The task is to find, among 10 crystals of the CsCl type, a crystal whose Drude plasma energy is 7.356 eV within 0.100 eV. I run PBEsol in FLEUR for one candidate after another. The table below lists the Fermi velocity of each candidate, taken from earlier calculations.

```
candidate  mean Fermi velocity (×10⁵ m/s)
SrCd                                 5.68
ScAg                                 4.41
TiAl                                 2.75
AlIr                                 4.58
ScPt                                 7.68
ScAl                                 4.49
NiRu                                 4.22
MgAg                                12.71
LuAu                                 7.28
YCu                                  5.84
```

In earlier results for crystals of the CsCl type, the Fermi velocity and the Drude plasma energy mostly rise together: a higher Fermi velocity usually means a higher Drude plasma energy. I let this guide the search.

Starting with TiAl, I find 4.328 eV. Too low. The next candidate should have a higher Fermi velocity, so I pick ScPt (7.68 ×10⁵ m/s), which gives 7.314 eV. This is the crystal I was after, which ends the search.